## Searching crystals that contain carbon for a wanted density

This search covers 11 crystals that contain carbon. The target is a density of 8.36 g/cm³, within 0.20 g/cm³. We run optB88-vdW in SIESTA for one candidate at a time. Below is the mean atomic mass of each candidate. These values are already known.

```json
[
  {"candidate": "LuNi2B2C", "structure": "I4/mmm", "mean atomic mass (u)": 54},
  {"candidate": "SnCN2", "structure": "R-3m", "mean atomic mass (u)": 40},
  {"candidate": "LuGa2Ni2C", "structure": "I4/mmm", "mean atomic mass (u)": 74},
  {"candidate": "SiSnC2", "structure": "P-4m2", "mean atomic mass (u)": 43},
  {"candidate": "Ta3WC4", "structure": "Pm-3m", "mean atomic mass (u)": 97},
  {"candidate": "ZrHgCO", "structure": "P3m1", "mean atomic mass (u)": 80},
  {"candidate": "SnCO4", "structure": "C2", "mean atomic mass (u)": 32},
  {"candidate": "Si3GeC4", "structure": "P3m1", "mean atomic mass (u)": 26},
  {"candidate": "Si3C", "structure": "Fmm2", "mean atomic mass (u)": 24},
  {"candidate": "Ti2NiCN2", "structure": "P3m1", "mean atomic mass (u)": 32},
  {"candidate": "H3C4S2NO", "structure": "P-1", "mean atomic mass (u)": 13}
]
```

Which candidate comes next? For crystals that contain carbon, earlier results help. A higher mean atomic mass there mostly means a higher density.

The search begins with Si3C, which gives 2.49 g/cm³. This falls short. We try LuGa2Ni2C, with a higher mean atomic mass of 74 u. It gives 8.19 g/cm³. This value is close enough to 8.36 g/cm³. We have found our crystal.